At which pressure does the volume per atom of Zn3CdTe2Se2 (Pm) reach 26.71 Å³, within 0.04 Å³? Calculations with r2SCAN in VASP are used to find out. Runs can be done only at 0, 0.5, 1 and 1.5 GPa, and at no other settings.

The first run, at 0 GPa, gives 26.95 Å³. So far the result is too high, and pressure lowers the volume per atom. That points to 1 GPa, and the run there gives 26.46 Å³.

A straight line through the last two runs reaches the target at about 0.49 GPa. The nearest available setting is 0.5 GPa, which gives 26.70 Å³. This result is within tolerance, and the search is done.